Target: a band gap of 1.10 eV for Al4GaAs5 (Cm), with a tolerance of 0.02 eV. We vary the strain along [001] under uniaxial stress and calculate each case with PBEsol in GPAW. Only -3, -2, -1 and 0 % are possible settings for a run here.

At 0 % the result is 1.34 eV. The first run used an end of the available range and gave a value above the target. Only settings on one side remain, so -1 % is run next. It gives 1.26 eV. The linear estimate from the last two runs is about -3.0 %. The nearest setting we can use is -3 %: 1.06 eV. The target lies between the results at -3 % and -1 %, so we try -2 % in between. It gives 1.17 eV. Between -3 % and -2 %, which are neighbours, the result passes through 1.10 eV. Still, neither run is within the tolerance. We report -3 % as the closest, at 1.06 eV. A straight line between the two points gives about -2.6 % for the target.